Goal: an effective hole mass of 1.72 mₑ for AlGa3O6 (R3), within 0.02 mₑ, by adjusting the biaxial strain in the (0001) plane. Calculations: r2SCAN, the unnamed code. I have -0.8, 0, +0.8 and +1.6 % to choose from when setting up runs, and nothing in between.

First run: 0 %, result 1.49 mₑ. That is too low, and one run does not show which way to go, so I tried −0.8 %. It gives 1.41 mₑ. From a linear estimate over the last two runs, the target should be near +2.30 %. The nearest setting I can use is +1.6 %: 1.71 mₑ. This lies within the tolerance, which ends the search after three runs.

For reference, I have collected all of these runs below in the order I ran them.

```
strain (%)  hole mass (mₑ)
0                     1.49
−0.8                  1.41
1.6                   1.71
```